Selection of a crystal by bulk modulus from crystals that contain thorium

This search runs through 11 crystals that contain thorium one at a time, calculating the bulk modulus with PET-OMat-S in UPET 0.3.1, until one gives 89 GPa within 2 GPa.

The table lists the mean nearest-neighbour distance of every candidate, taken from earlier calculations.

```
candidate,mean nearest-neighbour distance (Å)
ThAs2 (P4/nmm),2.95
ThBi2 (P4/nmm),3.28
ThSb2 (P4/nmm),3.19
ThPtSn (half-Heusler),2.95
ThAsTe (P4/nmm),3.12
Th2BiN2 (I4/mmm),2.62
ThZn2 (P6/mmm),2.83
Th3Na (Cu3Au type),3.57
ThAl8Cu4 (I4/mmm),2.65
Th2Zn (I4/mcm),3.06
Th2Ag (I4/mcm),3.12
```

Previous results on crystals that contain thorium indicate that the bulk modulus is mostly lower when the mean nearest-neighbour distance is larger. This trend directs the search.

Run 1: Th2Ag, with a bulk modulus of 71 GPa. The value is too low. The candidate ThAs2 has a smaller mean nearest-neighbour distance, 2.95 Å, and its result is 90 GPa. This matches 89 GPa within the tolerance. The search ends here.